**Locating a chosen effective hole mass among crystals of space group I-4m2 that contain phosphorus**

Calculations with mBJ, carried out in VASP 6.6.1 for one candidate after another, are used to find which of 10 crystals of space group I-4m2 that contain phosphorus has an effective hole mass of 0.204 mₑ within 0.006 mₑ. The structures used here are those obtained from a preceding relaxation with PBEsol. As a starting point, the minimum direct gap of each candidate is taken from earlier calculations and shown in the table.

```
candidate,minimum direct gap (eV)
In3AsP2,1.24
Al2InSbP2,1.64
Al2BAsP2,1.49
In2BP3,1.02
Al2GaAsP2,2.49
AlGa2P3,2.59
Ga2BP3,1.44
In3SbP2,0.73
Al2BP3,1.77
Al2InAsP2,2.51
```

Previous results for crystals of space group I-4m2 that contain phosphorus indicate that a larger minimum direct gap mostly comes with a larger effective hole mass. Candidates are chosen with this in mind.

Calculated first, Al2GaAsP2 has an effective hole mass of 0.336 mₑ. Above the target as it is, this result calls for a crystal with a smaller minimum direct gap. The choice falls on In3AsP2, with 1.24 eV, which gives 0.204 mₑ. This crystal is the one sought, and the search ends after two runs.